To find the biaxial strain in the (001) plane that gives Al2Mo (P4/mmm) a volume per atom of 19.39 Å³ within 0.04 Å³, I ran a series of PBE calculations with GPAW. I could run the calculations only at the following settings: -1.5, -0.75, 0, +0.75 and +1.5 %.

The starting point was +1.5 %, where the value came out as 19.62 Å³.

It is known that stretching a crystal usually gives it more volume. Because the current value was too high, this pointed to +0.75 % as the next setting, and the run there gave 19.40 Å³. The result meets the target of 19.39 Å³ within the tolerance, which ended the search after two runs.